## Finding the biaxial strain in the (0001) plane that gives MoTe2 (P6_3/mmc) a chosen in-plane stress

The aim here is to find the biaxial strain in the (0001) plane at which the in-plane stress of MoTe2 (P6_3/mmc) reaches -1.252 GPa, to within 0.200 GPa. This was done with calculations using rev-vdW-DF2 in Quantum ESPRESSO. Because the available runs cover just -1.5, -0.75, +0.75 and +1.5 %, the question can only be answered to the resolution of these settings.

At +0.75 %, the first calculation gives 1.106 GPa.

It is known that more stretching needs more tensile stress. As the result up to this point was too high, this pointed towards -0.75 %, which gave -1.148 GPa. As this falls within the tolerance, no further runs were needed.